We want to find the biaxial strain in the (0001) plane at which TiFeO3 (R-3) has a strain normal to the plane of -1.295 %, to within 0.300 %. The calculations use MACE-MPA-0 in MACE 0.3.16. In this set of calculations, runs are possible at -2.4, -1.2, +1.2 and +2.4 % and nowhere in between.

A first run at -2.4 % comes out at 2.487 %. The current value is too high. From physics, a crystal that is stretched in a plane usually gets thinner across it, so the search moves on to -1.2 %. The result is 1.255 %.

A linear estimate from the last two points puts the target near +1.3 %, so we run at +1.2 %, the closest setting, and get -1.452 %. This lands close enough to -1.295 %, and we stop.